The question addressed here is at which biaxial strain in the (010) plane the density of VO2 (Pnma) reaches 4.56 g/cm³, within 0.01 g/cm³, and calculations with the unnamed code at the PBEsol level are used to answer it. Calculations are available only at -2.4, -1.6, -0.8 and 0 %, so the answer has to be drawn from these settings.

Starting at -1.6 %, one obtains 4.53 g/cm³. The result so far was too low, and since stretching a crystal usually lowers its density, the next run used -2.4 %, which gave 4.60 g/cm³. No available setting satisfies the target of 4.56 g/cm³. The results for the adjacent settings -2.4 % and -1.6 % lie on either side of it without coming within the tolerance, and the nearer of them, -1.6 %, gives 4.53 g/cm³. Interpolating linearly between the two suggests that the target would be reached at about -1.94 %.